### Which of the crystals of two elements meets the maximum zone-centre phonon frequency without LO shift target

This search goes through 12 crystals of two elements, one at a time, until one shows a maximum zone-centre phonon frequency without LO shift of 327.7 cm⁻¹ within 10.0 cm⁻¹. Method: rev-vdW-DF2 in CP2K.

The mean atomic mass is already known for every candidate and is listed below.

| candidate | structure | mean atomic mass (u) |
|---|---|---|
| CaPt2 | cubic Laves | 143.41 |
| BaSe3 | Cmcm | 93.56 |
| CaF2 | fluorite | 26.02 |
| BAs | zinc blende | 42.87 |
| Bi2S3 | R-3m | 102.83 |
| CoSi2 | fluorite | 38.37 |
| YPd3 | Cu3Au type | 102.04 |
| WSi2 | I4/mmm | 80.00 |
| SiSn | zinc blende | 73.40 |
| YAl3 | Fm-3m | 42.46 |
| Cu3P | ReO3 type | 55.40 |
| Bi2Se3 | R-3m | 130.97 |

Among crystals of two elements, a higher mean atomic mass has mostly gone with a lower maximum zone-centre phonon frequency without LO shift in earlier results, so that guides which candidate to try. First candidate: YPd3, with a maximum zone-centre phonon frequency without LO shift of 189.3 cm⁻¹. Since the value is too low, SiSn is tried next for its lower mean atomic mass of 73.40 u. It gives 333.1 cm⁻¹. Found after two runs: this crystal is within the tolerance of the target value.